**A worked example: the density of ZrHfNb2Si4 (Pmmm) as a function of the pressure**

Here we want to know what pressure brings the density of ZrHfNb2Si4 (Pmmm) to 7.50 g/cm³, within a tolerance of 0.02 g/cm³. Each step is a calculation with PBEsol using VASP 6.6.1. Keep in mind that runs can only be done at the following settings: 0, 3, 6 and 9 GPa.

The first calculation, at 0 GPa, gives 7.23 g/cm³.

So far the value is too low. Since pressure raises the density, the next setting should lie on the side this points to, so we try 3 GPa. It gives 7.37 g/cm³.

From the last two runs, a linear estimate puts the target at roughly 5.8 GPa. We take 6 GPa, the nearest available setting, and obtain 7.51 g/cm³.

With 7.51 g/cm³ at 6 GPa, we have reached the target. The search took three runs.